Here are 10 crystals that contain chromium. We want one whose longitudinal speed of sound comes to 6.516 km/s, within 0.200 km/s. Candidates are calculated one after another with PBEsol in the unnamed plane-wave code.

For each candidate, the mean nearest-neighbour distance comes from earlier calculations. They are listed below.

| candidate | structure | mean nearest-neighbour distance (Å) |
|---|---|---|
| TiCrSb2 | P-3m1 | 2.71 |
| Cr2Ga | I4/mmm | 2.44 |
| CrW3C2N2 | Fmm2 | 2.13 |
| CrMo3N4 | P-6m2 | 2.10 |
| TiCrCN | P4/mmm | 2.05 |
| Cr2CdSe4 | spinel | 2.53 |
| NbCrN2 | Imma | 2.09 |
| Cr3B2 | P4/mbm | 2.04 |
| Cr2Pd3Pt3 | Fmmm | 2.72 |
| TaCrC2 | P4/mmm | 2.15 |

In earlier results for crystals that contain chromium, those with a larger mean nearest-neighbour distance mostly had a lower longitudinal speed of sound. This rule shapes which candidate comes next.

We start with Cr2Pd3Pt3. The calculation gives 5.006 km/s.

This is below the target. A candidate with a smaller mean nearest-neighbour distance should help, and Cr2CdSe4 has one, at 2.53 Å. Its result is 4.355 km/s.

With Cr2CdSe4, the value went the wrong way. The mean nearest-neighbour distance clearly does not tell the whole story. We continue. Since the value is too low, we look for a smaller mean nearest-neighbour distance. TaCrC2, at 2.15 Å, gives 7.100 km/s.

That is too high, so the next candidate should have a larger mean nearest-neighbour distance. The choice is Cr2Ga, whose mean nearest-neighbour distance is 2.44 Å. It gives 6.650 km/s.

The result falls within the tolerance. This is the crystal the search set out to find.